### A search for a target mean nearest-neighbour distance of NaLaTa2O6 (P4/mmm) by adjusting the biaxial strain in the (110) plane

At which biaxial strain in the (110) plane does the mean nearest-neighbour distance of NaLaTa2O6 (P4/mmm) come to 2.1295 Å, within 0.0020 Å? This is answered with calculations using PBEsol in VASP. At settings other than -2, -1, 0, +1 and +2 %, no runs could be done.

At 0 %, the first calculation gives 2.1532 Å. Up to this point the value was too high. It is known that stretching a crystal usually moves its atoms apart, so the search moved to −1 % and obtained 2.1414 Å. A straight line through the last two runs reaches the target at about −2.0 %. The nearest available setting is −2 %, which gives 2.1297 Å. The result lies close enough to 2.1295 Å to count as a match, and the search stopped here.